Matching a desired transverse speed of sound within a set of crystals of three elements

Our question is which of 11 crystals of three elements has a transverse speed of sound equal to 2.8 km/s, within a tolerance of 0.1 km/s. We answer it by calculating one candidate at a time, with SevenNet-0 in SevenNet. For every candidate the mean atomic mass is already known, as listed in the following table.

```
candidate  structure  mean atomic mass (u)
Ba3V2O7       I4/mmm                    52
ZrAlC2          R-3m                    36
YNbO4            P-1                    41
Zr3Hf2O10       C2/m                    53
Al4BP5            Cm                    27
ZrHfN2         P-6m2                    74
Hf3VC4         Pm-3m                    79
FeCoPt2         Pmmm                   126
NiCuRu          P3m1                    74
Si5Ge6Sn        Pmm2                    58
LuTaO4        P2_1/c                    70
```

Earlier results for crystals of three elements show that those with a higher mean atomic mass mostly have a lower transverse speed of sound. We use this trend to guide our choice. For the first run we choose LuTaO4, and obtain 2.4 km/s. We are below the target, so we look for a lower mean atomic mass. The choice falls on Si5Ge6Sn, with 58 u, which gives 2.5 km/s. Since the value is too low, the next candidate should have a lower mean atomic mass. We take Ba3V2O7 (52 u) and find 2.8 km/s. Its value matches the target of 2.8 km/s within the tolerance, so this crystal is the one we sought.